Finding the biaxial strain in the (001) plane at which ZnSe (rock salt) has the desired Fermi velocity

Calculations with PBEsol, run in the unnamed plane-wave code, are used to find the biaxial strain in the (001) plane that gives ZnSe (rock salt) a Fermi velocity of 4.69 ×10⁵ m/s within 0.01 ×10⁵ m/s. The runs are restricted to the settings 0, +1, +2 and +3 %. Intermediate values cannot be computed.

At 0 %, the first calculation yields 4.91 ×10⁵ m/s.

The first value, obtained at the extreme setting, exceeds the target. Only one side is left open, and the next run, with +2 %, gives 4.76 ×10⁵ m/s.

By a linear estimate from the last two runs, the target lies near +2.9 %. The closest available setting, +3 %, gives 4.69 ×10⁵ m/s.

This is within the tolerance, and the search ends here.